For Ni3Cu5 (P2/m), which biaxial strain in the (010) plane brings the strain normal to the plane to -1.17 %, within 0.10 %? We calculate it with PBE, using VASP. Only -1.5, -0.75, +0.75 and +1.5 % are possible settings for a run here.

The first calculation is at -1.5 %, and it gives 1.54 %. The current value is too high, and a crystal that is stretched in a plane usually gets thinner across it. So the next run uses +0.75 %. The result is -0.65 %. A straight line through the last two runs reaches the target at about +1.28 %. The nearest available setting is +1.5 %, and it gives -1.20 %. That is within the tolerance, so the search stops here.